We search 14 aluminium vacancies for a defect formation energy of 8.007 eV, with a tolerance of 0.500 eV. Candidates are calculated one by one using r2SCAN in VASP 6.6.1.

The table below lists the outward shift of the neighbours of each candidate from earlier calculations.

```
candidate    crystal structure                                               defect  mean outward shift of neighbours (Å)
Sc3Al2InN6                  C2           Al vacancy (site 2 of 2), cell of 35 atoms                                   0.2
Al                    P6_3/mmc           Al vacancy (site 2 of 2), cell of 35 atoms                                   0.0
Al2Pt             antifluorite                         Al vacancy, cell of 23 atoms                                   0.1
InAlSb2                  P-4m2                         Al vacancy, cell of 31 atoms                                  -0.3
LaYAl2O6                  Imm2                         Al vacancy, cell of 39 atoms                                   0.1
AlCl3                        –                  Al vacancy, sheet, cell of 31 atoms                                   0.0
Al3Ga2InN6                  Cm           Al vacancy (site 2 of 3), cell of 35 atoms                                   0.2
Al2CO                    P-6m2   Al vacancy (next to 3 C and 2 O), cell of 31 atoms                                   0.1
AlInAsP                     Cm  Al vacancy (next to 1 As and 3 P), cell of 35 atoms                                   0.0
Al2GaInO6                   R3           Al vacancy (site 1 of 2), cell of 39 atoms                                   0.3
AlInAs2                 Pmn2_1                         Al vacancy, cell of 31 atoms                                  -0.1
AlNi3               Cu3Au type                         Al vacancy, cell of 31 atoms                                   0.0
TaNbAl12Mo2               Pmmm           Al vacancy (site 1 of 6), cell of 31 atoms                                   0.0
AlP                       Pa-3                         Al vacancy, cell of 31 atoms                                   0.1
```

Earlier results for aluminium vacancies suggest a rule. Those with a larger outward shift of the neighbours mostly show a higher defect formation energy, and this steers the choice.

First we calculate the Al vacancy in Al2CO: the defect formation energy is 5.999 eV. Since the value is below the target, the next choice is the Al vacancy in Sc3Al2InN6, whose outward shift of the neighbours is larger at 0.2 Å. The result is 8.141 eV. The search ends with this crystal, which meets the target after two runs.